Tuning the minimum direct gap of CsPbCl3 (cubic perovskite) by biaxial strain in the (001) plane

We want to find the biaxial strain in the (001) plane at which the minimum direct gap of CsPbCl3 (cubic perovskite) reaches 2.16 eV, within 0.02 eV. To answer this, we run calculations with PBE in Quantum ESPRESSO 7.5. Our runs are limited to the settings -1.6, -0.8, 0, +0.8 and +1.6 %.

The search starts at 0 %, where the result is 2.20 eV.

Because the result is too high and one run gives no direction, we add a run at -0.8 %, which yields 2.10 eV. Settings -0.8 % and 0 % sit next to each other, and their results enclose 2.16 eV. Neither one is close enough, so the search ends without a match. The nearest result comes from 0 % (2.20 eV). Interpolating linearly between them gives about -0.32 %.